Which of these 14 crystals of space group I-42m has a formation energy of -2.671 eV/atom, within 0.100 eV/atom? We calculate the formation energy for one candidate at a time, using PBE in VASP 6.6.1.

Before we start, the table shows the known mean atomic mass of every candidate.

\begin{tabular}{lr}
\hline
candidate & mean atomic mass (u) \\
\hline
YAl2BiO6 & 44.8 \\
SrCaSn2O6 & 46.1 \\
Hf3TiO8 & 59.3 \\
La7Co4Ni12 & 83.1 \\
LuYSc2O6 & 45.0 \\
ZrHf2TiO8 & 52.0 \\
La4Mn2FeCoSn4 & 104.6 \\
Fe2CoNi5Pt8 & 126.5 \\
Cu2HgSnS4 & 71.8 \\
CoMo8Si2Sb4 & 91.3 \\
InTl2SbS4 & 96.7 \\
KLaTi2O6 & 37.0 \\
Cs6ZnCdBr10 & 98.6 \\
Ga4As3P & 66.8 \\
\hline
\end{tabular}

Earlier results tell us something useful about crystals of space group I-42m: when the mean atomic mass is higher, the formation energy is mostly higher as well. This guides which candidate we pick.

We start with Fe2CoNi5Pt8. Its formation energy comes out as -0.116 eV/atom. Too high. So we look for a lower mean atomic mass and choose Cu2HgSnS4, at 71.8 u. Its result is -0.292 eV/atom. The value is above the target. We move to a lower mean atomic mass and pick KLaTi2O6, with 37.0 u, which gives -3.027 eV/atom. If we draw a straight line through the last two results, the target falls at a mean atomic mass of about 41.5 u. The closest remaining candidate is YAl2BiO6 (44.8 u), which gives -2.664 eV/atom. That is the crystal we wanted. The search ends here.